# The biaxial strain in the (001) plane at which NbW2Mo (P2/m) reaches a target density

The aim is to find the biaxial strain in the (001) plane at which the density of NbW2Mo (P2/m) reaches 14.627 g/cm³, to within 0.020 g/cm³. The density is calculated with PBEsol in GPAW. Calculations are available only at the following settings: -1, 0, +1 and +2 %.

Starting at 0 %, the result is 14.482 g/cm³. It is known that stretching a crystal usually lowers its density. With the current value too low, the next run therefore uses -1 % and returns 14.641 g/cm³. This value is acceptable, being within the tolerance, and the search concludes with two runs in all. By interpolation, the value would be exactly 14.627 g/cm³ at about -0.91 %.